Goal: the biaxial strain in the (0001) plane that brings the volume per atom of WSeS (P-3m1) to 19.365 Å³, within 0.080 Å³. Each run is a calculation with PET-OMat-S+D3(BJ) in UPET. The calculations can be set up at -1.5, 0, +1.5 and +3 %, and at no other settings.

The run at 0 % comes out at 18.798 Å³. So far the result is too low. It is known that stretching a crystal usually gives it more volume. That points to +1.5 % as the next setting, and it gives 19.220 Å³. Still short of the target in the same direction. The run at +3 % gives 19.630 Å³. No setting reaches the target of 19.365 Å³ within the tolerance. The neighbouring settings +1.5 % and +3 % give results on either side of it, but neither is close enough. The closest is +1.5 %, with 19.220 Å³. A straight line between the two results reaches the target at about +2.0 %.